Finding the strain along [100] under uniaxial stress at which CdCu2SnSe4 (I-42m) reaches a target volume per atom

For CdCu2SnSe4 (I-42m), I determine with PBEsol calculations in GPAW the strain along [100] under uniaxial stress at which the volume per atom comes to 23.97 Å³ within 0.01 Å³. Calculations were feasible at -3, -2, -1 and 0 % and at no other setting.

A first calculation at 0 % results in 24.05 Å³. At this point my result was too high. It is known that stretching a crystal usually gives it more volume, so the next setting I chose was −2 %, and it yielded 23.96 Å³. The result agrees with 23.97 Å³ within the tolerance, which concluded the search. In total I made two runs. I estimate by interpolation between the runs that 23.97 Å³ exactly is reached at about −1.78 %.